## Target maximum atomic spin moment: a search among films with (11-20) faces

Among 13 films with (11-20) faces, we look for one whose maximum atomic spin moment lies within 0.070 μB of 1.957 μB. The calculations use VASP at the PBE level, one candidate at a time. Values of density of states near the Fermi level from earlier calculations are available for all candidates:

| candidate | crystal structure | film | DOS within 0.2 eV of the Fermi level (states/eV per atom) |
|---|---|---|---|
| MnB2(11-20) | P6/mmm | 4.5 Å | 0.47 |
| NiPd(11-20) | R-3m | 4.0 Å | 1.80 |
| FeCo2Pt3(11-20) | – | 8 Å, Fe at the surface | 1.12 |
| TiMnSbAs(11-20) | P3m1 | 7.5 Å | 0.71 |
| Co2Pt3Ir(11-20) | – | 8 Å, Ir at the surface | 1.31 |
| FeCo(11-20) | R-3m | 3.8 Å | 1.09 |
| MnFeSe2(11-20) | P-3m1 | 5.7 Å | 0.87 |
| FeCoNi(11-20) | P3m1 | 3.8 Å | 1.30 |
| CoIr(11-20) | R-3m | 6.7 Å | 1.48 |
| FeNiPt(11-20) | P3m1 | 5.3 Å | 1.15 |
| CrSb(11-20) | NiAs type | 8.0 Å | 0.56 |
| MnCoGe(11-20) | P6_3/mmc | 6.1 Å | 0.87 |
| Co3Ag2Ru(11-20) | – | 8 Å, Ru at the surface | 1.25 |

In earlier results for films with (11-20) faces, crystals whose density of states near the Fermi level is higher mostly have a maximum atomic spin moment that is smaller. This trend steers the search.

We begin with MnB2(11-20), which gives 2.315 μB.

Since the value is too high, CrSb(11-20) is tried next because of its higher density of states near the Fermi level of 0.56 states/eV per atom. Its result is 3.311 μB.

The result for CrSb(11-20) moved away from the target, contrary to the rule of thumb, so the density of states near the Fermi level does not determine the outcome on its own. The search continues. As the value exceeds the target, a crystal with a higher density of states near the Fermi level is chosen next. This is FeNiPt(11-20), at 1.15 states/eV per atom, and the result is 3.056 μB.

Too high. The next choice is NiPd(11-20), whose density of states near the Fermi level of 1.80 states/eV per atom is higher, and it yields 0.908 μB.

Linear estimate for the density of states near the Fermi level at the target: about 1.48 states/eV per atom. Nearest remaining candidate: CoIr(11-20), at 1.48 states/eV per atom, giving 1.808 μB.

A linear estimate from the last two results suggests a density of states near the Fermi level of roughly 1.43 states/eV per atom. The nearest remaining candidate is Co2Pt3Ir(11-20), at 1.31 states/eV per atom, which yields 1.945 μB.

This crystal meets the target of 1.957 μB, which concludes the search after six runs.